Here is how I found the pressure at which Sb2TeS2 (I4/mmm) has a lattice parameter a of 4.44 Å, to within 0.01 Å. All runs were done with r2SCAN in VASP. Runs are possible only at 0, 1.5, 3, 4.5 and 6 GPa, so that is the set of settings to choose from.

My starting point was 0 GPa, and the result there was 4.50 Å. Since the value was too high and pressure usually shortens the lattice parameters, the sensible next step was 1.5 GPa. It gave 4.47 Å. A linear estimate from the last two runs gives roughly 3.0 GPa, and since 3 GPa is the nearest available setting, I ran that and obtained 4.44 Å. Since this lies within the tolerance, the search was complete after three runs.